To find the biaxial strain in the (001) plane at which TiNbRu2 (P4/mmm) attains a volume per atom of 15.50 Å³, within 0.02 Å³, we performed a series of PBE calculations with VASP 6.6.1. Since runs are possible only at -1, 0, +1 and +2 %, the answer is restricted to these values.

The first calculation, at 0 %, gives 15.38 Å³.

It is known that stretching a crystal usually gives it more volume. As the current result was too low, this pointed to +2 % as the next setting, and the run there gave 15.65 Å³.

From a linear estimate through the previous two runs, the target should lie at about +0.9 %. The closest setting that can be used is +1 %, and it gives 15.50 Å³.

This value lies within the tolerance, so the search was complete after three runs.